Exercise: at which biaxial strain in the (0001) plane does the volume per atom of ZnS (P6_3mc) reach 20.064 Å³, within 0.050 Å³? Calculations with PBE in VASP answer this. We may compute the crystal at -1.6, -0.8, 0, +0.8 and +1.6 % and at no other setting.

Run 1, at 0 %, gives 20.192 Å³.

Because stretching a crystal usually gives it more volume, a result that is too high calls for -0.8 % next. It gives 19.954 Å³. Neither -0.8 % nor 0 % is within the tolerance, although 20.064 Å³ lies between their results. Of the two, -0.8 % is closer, with 19.954 Å³. Straight-line interpolation puts the target at about -0.43 %.